**Choosing the pressure at which AlB2N3 (C2/m) attains a required band gap**

At which pressure does the band gap of AlB2N3 (C2/m) reach 2.729 eV, to within 0.010 eV? Calculations with rev-vdW-DF2 in VASP 6.6.1 are used to find out. A run may be requested at 0, 0.5, 1 and 1.5 GPa, but not at any other setting.

The search starts at 0 GPa. The result there is 2.881 eV. With the first setting already at the limit of the range and its result too high, every remaining candidate lies on one side. Next in line is 1 GPa, with a result of 2.728 eV. The result falls within the tolerance, so no further runs are needed. In all, two runs were made.